This search concerned the pressure needed for SnS2 (Fd-3m) to reach an effective hole mass of 0.755 mₑ, within 0.005 mₑ. The effective hole mass was calculated with HSE06, using VASP 6.6.1. Runs could be performed only at 0, 1, 2 and 3 GPa.

Starting at 0 GPa, the first result was 0.833 mₑ. Since the first run was at the limit of the range and gave too high a value, every remaining candidate lay on one side of it. The following run used 1 GPa and returned 0.786 mₑ. A straight line through the last two runs reached the target at about 1.7 GPa. The nearest available setting was 2 GPa, which gave 0.752 mₑ. The result lay within the tolerance of the target, so the search for 0.755 mₑ was complete after three runs.